In this exercise we ask at which biaxial strain in the (0001) plane the maximum zone-centre phonon frequency without LO shift of Ga2SeS (R3m) reaches 349 cm⁻¹, within 1 cm⁻¹. We answer the question with r2SCAN+D3(BJ) calculations in VASP 6.6.1. The set of possible settings is fixed: runs can be made at -1, 0, +1 and +2 %, but not at any other value.

The first calculation, at +1 %, yields 336 cm⁻¹. This is too low, and from a single run we cannot tell which way to go, so we make a second run at −1 %. It gives 349 cm⁻¹. The result is within the accepted tolerance, so we can stop.